Which of 12 crystals that contain calcium reaches a shear modulus of 20.6 GPa, within 2.0 GPa? To answer this, the shear modulus is computed with PBEsol in VASP 6.6.1 for one candidate at a time.

Each candidate's formation energy has been calculated before, and the table below summarizes these results.

```
candidate    structure  formation energy (eV/atom)
CaCd3       Cu3Au type                      -0.226
CaY2Se4           P2/m                      -1.928
Ca2ScBiO6          R-3                      -2.530
Ca2TaBiO6         C2/m                      -2.626
Ca2BiI            P3m1                      -1.201
CaMg2CdSe4          Cm                      -1.156
BaCaNb2O6        Fm-3m                      -2.931
Rb2Ca2SbAs        P4mm                      -0.819
CaCdC2O6           R-3                      -1.891
Na3CaYS4         P-43m                      -1.331
Sr3CaTe4         Pm-3m                      -1.700
Ca4SeO3          Pm-3m                      -2.430
```

Earlier results for crystals that contain calcium indicate that a higher formation energy mostly goes with a lower shear modulus, and the workflow uses this to choose among the candidates. The search starts with CaY2Se4, and the calculation gives 29.7 GPa. Since the result lies above the target, a crystal with a higher formation energy is taken next: Sr3CaTe4, at -1.700 eV/atom, which gives 22.4 GPa. The target is met by Sr3CaTe4, with 22.4 GPa, and the workflow finishes after two runs.